Search for a specific surface energy among films with (10-10) faces that contain tin

The question is which of 8 films with (10-10) faces that contain tin has a surface energy of 1.153 J/m², within 0.040 J/m². The surface energy was calculated for one candidate at a time, with LDA in VASP.

Earlier calculations provide the mean nearest-neighbour distance for every candidate, as shown in the following table.

```json
[
  {"candidate": "AgAuSn2(10-10)", "crystal structure": "P-3m1", "film": "7.4 Å", "mean nearest-neighbour distance (Å)": 2.73},
  {"candidate": "CoSn(10-10)", "crystal structure": "P6/mmm", "film": "6.0 Å", "mean nearest-neighbour distance (Å)": 2.49},
  {"candidate": "CuPtSn2(10-10)", "crystal structure": "P-3m1", "film": "7.0 Å", "mean nearest-neighbour distance (Å)": 2.60},
  {"candidate": "MgSn2Br6(10-10)", "crystal structure": "P-31m", "film": "18.2 Å", "mean nearest-neighbour distance (Å)": 2.69},
  {"candidate": "LiAuSn2(10-10)", "crystal structure": "P-3m1", "film": "3.7 Å", "mean nearest-neighbour distance (Å)": 2.62},
  {"candidate": "Mg2Sn(10-10)", "crystal structure": "P-62m", "film": "14.6 Å", "mean nearest-neighbour distance (Å)": 3.02},
  {"candidate": "LiCu2Sn(10-10)", "crystal structure": "P6_3/mmc", "film": "10.9 Å", "mean nearest-neighbour distance (Å)": 2.44},
  {"candidate": "CuSn(10-10)", "crystal structure": "NiAs type", "film": "14.1 Å", "mean nearest-neighbour distance (Å)": 2.54}
]
```

Among films with (10-10) faces that contain tin, a larger mean nearest-neighbour distance has generally gone together with a lower surface energy in earlier results. The selection here is guided accordingly.

1. The calculation for LiCu2Sn(10-10), the first candidate, gives 1.730 J/m².
2. The value is too high. Moving to a larger mean nearest-neighbour distance, the next candidate was CuPtSn2(10-10), with 2.60 Å, and it gave 1.131 J/m².

The result agrees with 1.153 J/m², which identifies this crystal as the one sought.